The mean nearest-neighbour distance of GaInAs2 (R3m) was to be brought to 2.552 Å, within 0.002 Å, by choice of the biaxial strain in the (0001) plane. The runs used PET-OMat-S in UPET. No runs were possible between or beyond the listed settings, which were -1.2, 0, +1.2 and +2.4 %.

A first run at 0 % gave 2.540 Å. With the value so far too low, the search moved to the side indicated by the physics, because stretching a crystal usually moves its atoms apart. The run at +1.2 % gave 2.551 Å. The search closed at +1.2 %, where the value of 2.551 Å met the target of 2.552 Å.